# Screening crystals that contain iodine for a wanted value of band gap

Problem: which of 13 crystals that contain iodine has a band gap of 1.49 eV, within 0.08 eV? I calculate the band gap with PBE in the unnamed code, one candidate at a time. For each candidate I already know the formation energy from earlier calculations:

```
candidate,structure,formation energy (eV/atom)
CsTlIF2,Imm2,-1.7759
Cu3IBr2,P-3m1,-0.0766
Ni8PI,P-4,0.0880
CsCuAuI3,Ama2,-0.6509
K2CaIN,P4/mmm,-0.5376
CaCdAg4I2N2,I4/mmm,0.0650
InPbI3,Cmcm,-0.7024
Sr2CuI2Cl4,I4/mmm,-1.5590
K2In2IBr2Cl,P4mm,-1.2009
LaI,NiAs type,-1.1773
CaZnAsI,R3m,-0.9620
Ag3SI,R3,-0.1315
SrHgPI,Pmm2,-0.7632
```

In earlier results for crystals that contain iodine, the band gap is mostly smaller when the formation energy is higher. This tells me which candidate to try.

I start with InPbI3, whose band gap comes out as 1.93 eV. To bring the value down I need a higher formation energy, so I calculate K2CaIN (-0.5376 eV/atom) and find 0.00 eV. A straight line through the last two results puts the target at a formation energy of about -0.6648 eV/atom. Of the crystals left, CsCuAuI3 comes nearest (-0.6509 eV/atom), and it gives 1.06 eV. Answer: no match found. Going by the results so far and the rule I followed, the formation energy of the wanted crystal should lie between -0.7024 eV/atom and -0.6509 eV/atom. No untried candidate falls in this interval. The nearest value came from CsCuAuI3, with 1.06 eV.